### ZnSnO3 (R3c): adjusting biaxial strain in the plane normal to [001] to reach a required volume per atom

We seek the biaxial strain in the plane normal to [001] for which the calculated volume per atom of ZnSnO3 (R3c) equals 11.60 Å³ within 0.03 Å³. All runs use PBE in the unnamed code. For this question, the available settings are -4.43, -1.77, -1.52, -0.96 and 0 % only.

We begin at 0 %, which yields 11.70 Å³. Result so far: too high. Physical basis for the next step: stretching a crystal usually gives it more volume. Next setting: −0.96 %, giving 11.58 Å³. This meets the target of 11.60 Å³ within the tolerance. The search is complete. Interpolation between the calculated points puts exactly 11.60 Å³ near −0.800 %.